Finding the thickness of a film with (110) faces for a set surface energy in Al2RhRu (P4/mmm)

The task is to find the thickness of a film with (110) faces that brings the surface energy of Al2RhRu (P4/mmm) to 2.456 J/m², within 0.002 J/m². Each run uses PBEsol in FLEUR MaX-R8.1. Only the settings 4.2, 6.3, 8.4 and 10.5 Å are available for this search.

The first run, at 6.3 Å, gives 2.459 J/m². This is above the target. One run does not show which way to move, so a second run follows at 4.2 Å. It gives 2.555 J/m². The direction was wrong. The next run, at 8.4 Å on the opposite side, gives 2.455 J/m². The value falls within the tolerance of the target, which ends the search.